The question is which of 17 single layers reaches an electron affinity of 4.09 eV within 0.07 eV. Calculations with LDA in GPAW address one candidate at a time. Structures: relaxed with PBE prior to these calculations.

For each candidate, the band gap is already available from earlier calculations. Values are listed below.

| candidate | band gap (eV) |
|---|---|
| Bi6Te6Se2S | 0.77 |
| Sc2BiSbTe4Se2 | 0.63 |
| MoS3 | 1.04 |
| CaBiS2F | 0.79 |
| ZnCdCl4 | 3.91 |
| WMo2S6 | 1.68 |
| BiSbI6 | 2.26 |
| Hf4Se5S3 | 0.53 |
| Bi4Se3S3 | 0.75 |
| Bi2Sb2Se5S | 0.49 |
| MnPtSe2S2 | 0.24 |
| PbO | 2.40 |
| BiSbI2Br4 | 2.38 |
| MoO3 | 1.68 |
| WMoTe2S2 | 1.23 |
| CrMoGe2Te6 | 0.00 |
| GaSe | 1.67 |

The choice relies on earlier results for single layers: where the band gap is larger, the electron affinity is mostly smaller.

The first candidate is MoS3, with an electron affinity of 5.42 eV. Too high. Next is PbO, with the larger band gap of 2.40 eV, giving 2.44 eV. By a linear estimate from the last two results, the target lies at about 1.65 eV in band gap. Next is GaSe (1.67 eV): 4.13 eV. This crystal satisfies the search for 4.09 eV. Total: three runs.